## Si2N2O (Cmc2_1): setting the Debye temperature by share of Si replaced by Ge

We look for the share of Si replaced by Ge that gives Si2N2O (Cmc2_1) a Debye temperature of 837.34 K, to within 20.00 K. Each run is a PBE calculation in the unnamed plane-wave code. Each run must use one of the listed settings. These are 0, 25, 50, 75 and 100 %.

The search begins at 75 %, with a result of 558.67 K. This falls short of the target. A single point cannot show the way. At 100 %, the second run gives 497.76 K. Wrong direction. We turn around and try 25 %, which gives 722.07 K. Right direction, too short a step. We go on to 0 % and get 838.75 K. This is within the tolerance. The search ends.